Calculations with PBE in VASP were run to find the strain along [010] under uniaxial stress that brings the volume per atom of TiVO4 (Cmmm) to 10.309 Å³, within 0.010 Å³. Runs are restricted to -3, -2, -1 and 0 %, and no intermediate settings can be computed.

The search begins at 0 %, which gives 10.381 Å³. So far the value is too high. Since stretching a crystal usually gives it more volume, the next setting lies on the side that corrects this, and -1 % gives 10.303 Å³. The target of 10.309 Å³ is met within the tolerance, and no further runs are needed. About -0.92 % would give exactly 10.309 Å³, interpolating between the runs.